# Screening crystals with the cubic perovskite structure by effective electron mass

We searched 14 crystals with the cubic perovskite structure for an effective electron mass of 0.290 mₑ within 0.020 mₑ, running r2SCAN in VASP on one candidate at a time.

The minimum direct gap of each candidate was known from earlier calculations:

```
candidate  minimum direct gap (eV)
CaTlBr3                       4.16
MgZrO3                        1.77
RbPbBr3                       2.02
RbPbCl3                       2.45
NaGeI3                        0.37
RbSnBr3                       0.62
NaCaBr3                       4.14
AlBiO3                        2.43
LiZnF3                        6.37
CsCaH3                        3.63
KPbBr3                        2.04
KMgF3                         8.66
CsBaH3                        2.55
CaSnO3                        3.58
```

We relied on a trend seen earlier for crystals with the cubic perovskite structure, where those with a larger minimum direct gap mostly also had a larger effective electron mass.

The first candidate was LiZnF3, with an effective electron mass of 0.530 mₑ. To bring the value down, we picked CsBaH3, with a smaller minimum direct gap of 2.55 eV, and obtained 0.509 mₑ. The result was above the target, so RbSnBr3 came next, at a smaller minimum direct gap of 0.62 eV. It gave 0.118 mₑ. The linear estimate pointed to a minimum direct gap of about 1.47 eV. Among the remaining candidates, MgZrO3 was nearest with 1.77 eV, and it gave 0.299 mₑ. This was the crystal the search had been looking for, found after four runs.